Thickness of a film with (11-20) faces as a control on the electron affinity of MgHgTeSe (R3m)

We search for the thickness of a film with (11-20) faces that brings the electron affinity of MgHgTeSe (R3m) to 4.2 eV, with a tolerance of 0.1 eV. Each run uses PBEsol in Quantum ESPRESSO. Only the settings 4.4, 6.7, 8.9 and 11.1 Å are available for runs.

A first run at 4.4 Å returns 3.7 eV. The first result, taken at an end of the range, was too low. This leaves only one direction open. Running with 6.7 Å gives 4.0 eV. The last step went the right way but not far enough. The next run, at 8.9 Å, gives 4.2 eV. The deviation from the target of 4.2 eV is within the tolerance, so no further runs are needed.

For reference, the runs described so far appear below in the order they were made.

<table>
<tr><th>thickness (Å)</th><th>electron affinity (eV)</th></tr>
<tr><td>4.4</td><td>3.7</td></tr>
<tr><td>6.7</td><td>4.0</td></tr>
<tr><td>8.9</td><td>4.2</td></tr>
</table>